## Finding the biaxial strain in the (001) plane that gives ZrHfTi2O8 (Pm) a chosen volume per atom

The question is which biaxial strain in the (001) plane brings the volume per atom of ZrHfTi2O8 (Pm) to 19.15 Å³, within 0.01 Å³. Calculations with SevenNet-l3i5 in SevenNet answer it. The available settings are -0.8, 0, +0.8 and +1.6 %. No others can be run.

At +0.8 %, the first result is 19.27 Å³.
The value so far is too high. It is known that stretching a crystal usually gives it more volume. This points to -0.8 %. The run there gave 19.15 Å³.
This is close enough to 19.15 Å³. The search is complete.